**Search among crystals that contain hafnium for a given formation energy**

Of 11 crystals that contain hafnium, one is sought whose formation energy comes to -2.5627 eV/atom, within 0.1000 eV/atom. Each candidate is calculated in turn with PBE in VASP.

Earlier calculations give the volume per atom of each candidate:

```
candidate,volume per atom (Å³)
Y2ZrHfO7 (Imma),13.25
Hf2NCl (P-6m2),14.80
BaSrHfNbO6 (P4_2/mmc),14.06
ZrHfAlCu (F-43m),18.39
Hf2Si2PI (P4mm),19.98
Hf2VAlO8 (I-4),10.41
HfTiMn3Fe (P6_3/mmc),13.20
HfS2 (Pa-3),20.71
ZrHfNbN3 (P3m1),11.52
ZrHf3C2N2 (P4mm),12.25
Zr6Hf2Co3Ni (C222),18.25
```

Earlier results for crystals that contain hafnium show that those with a larger volume per atom mostly have a higher formation energy. This guides the choice among the candidates.

The calculation for ZrHfAlCu comes first and yields 0.1977 eV/atom.

This is too high, so the next candidate has a smaller volume per atom: Hf2VAlO8, at 10.41 Å³. It gives -3.0393 eV/atom.

A straight line through the two latest results gives about 11.58 Å³ for the volume per atom. The nearest candidate left, ZrHfNbN3 at 11.52 Å³, gives -1.5172 eV/atom.

The search ends without a match. From the results so far and the rule that guided the search, the wanted crystal should have a volume per atom between 10.41 Å³ and 11.52 Å³, yet no untried candidate falls in that range. The closest result was -3.0393 eV/atom, for Hf2VAlO8.